I look among 12 crystals that contain antimony for one with a bulk modulus of 25.59 GPa, to within 5.00 GPa. Each candidate is calculated in turn with PBE in ABINIT.

For each candidate the volume per atom is already known from earlier calculations, as follows.

| candidate | volume per atom (Å³) |
|---|---|
| NaLi5Sb2 (P3m1) | 21.491 |
| AlGaSbP (P3m1) | 25.080 |
| ScNiSb (half-Heusler) | 19.098 |
| ScPtSb (half-Heusler) | 21.728 |
| InSb (zinc blende) | 36.527 |
| NbFeSb (half-Heusler) | 17.613 |
| Ca3SbAs (Pmm2) | 36.512 |
| TaFeSb (half-Heusler) | 17.579 |
| AlSb (zinc blende) | 30.143 |
| ScPdSb (half-Heusler) | 21.638 |
| AlGaSbAs (P3m1) | 26.777 |
| GaSb (zinc blende) | 30.076 |

I go by a trend from earlier results for crystals that contain antimony: the ones with a larger volume per atom mostly have a lower bulk modulus. The first crystal I calculate is AlGaSbAs, with a bulk modulus of 54.77 GPa. Above target, so I go to AlSb, with a larger volume per atom of 30.143 Å³, and get 49.33 GPa. Too high, so next a crystal with a larger volume per atom: Ca3SbAs, at 36.512 Å³. It gives 28.19 GPa. That is the one. I stop here.